The task is to find the strain along [010] under uniaxial stress at which ScInSi2O7 (C2) has a band gap of 3.94 eV, to within 0.01 eV. Each run uses rSCAN in VASP. The geometries are those obtained by relaxing each crystal with PBE. Runs can only be done at 0, +1, +2 and +3 %. Nothing in between is available.

We start at 0 % and obtain 4.04 eV. With the first run at an extreme setting giving too high a value, there was only one way to go, and +2 % was run next, giving 3.94 eV. That is close enough to the target of 3.94 eV, so the search stops here after two runs.